The defect formation energy of point defects in crystals that contain nitrogen: picking a crystal that meets a target

Our goal is a crystal with a defect formation energy of -2.5 eV, allowing 0.1 eV either way. There are 8 point defects in crystals that contain nitrogen to choose from, and each calculation, done with PET-MAD-S 1.6 in UPET 0.3.1, covers one of them.

The table below lists the outward shift of the neighbours of each candidate, known from earlier calculations.

| candidate | crystal structure | defect | mean outward shift of neighbours (Å) |
|---|---|---|---|
| GaInN2 | P3m1 | N vacancy (next to 3 Ga and 1 In), cell of 35 atoms | 0.00 |
| TiNb3C2N2 | P-6m2 | C vacancy, cell of 31 atoms | 0.03 |
| Ge2SiN4 | Cc | Si-on-Ge antisite (site 2 of 2), cell of 28 atoms | -0.09 |
| Zr5C3N2 | R-3m | N vacancy, cell of 39 atoms | 0.05 |
| Zr3HfCN3 | Pmmm | Hf-on-Zr antisite (site 1 of 2), cell of 32 atoms | -0.03 |
| ScCu2IN2 | P-6m2 | Sc vacancy, cell of 23 atoms | 0.18 |
| Ti5CN4 | R-3m | N vacancy (site 2 of 2), cell of 39 atoms | 0.05 |
| Sc8ZrN6 | R-3 | Zr-on-Sc antisite (3-fold site), cell of 30 atoms | 0.00 |

Earlier results for point defects in crystals that contain nitrogen show that those with a larger outward shift of the neighbours mostly have a higher defect formation energy. We use this to guide the choice.

Starting with the N vacancy in Ti5CN4, we get 2.7 eV. Since the result exceeds the target, the next candidate has a smaller outward shift of the neighbours. This is the Si-on-Ge antisite in Ge2SiN4 (-0.09 Å), which gives -2.5 eV. That matches the target of -2.5 eV, so the search ends with this crystal.